At what pressure does the lattice parameter a of Ga6In2Se5S3 (P3m1) reach 3.7530 Å, within 0.0020 Å? Calculations with PET-OMat-S+D3(BJ) in UPET were used to find out. Calculations are available only at the following settings: 0, 0.5, 1 and 1.5 GPa.

A first calculation at 0 GPa yields 3.7765 Å.

The value so far is too high. Since pressure usually shortens the lattice parameters, the next setting to try is 1 GPa, which gives 3.7521 Å.

The search is finished: the result lies within the tolerance, reached in two runs.

By interpolation between the runs, the value would equal 3.7530 Å at roughly 0.963 GPa.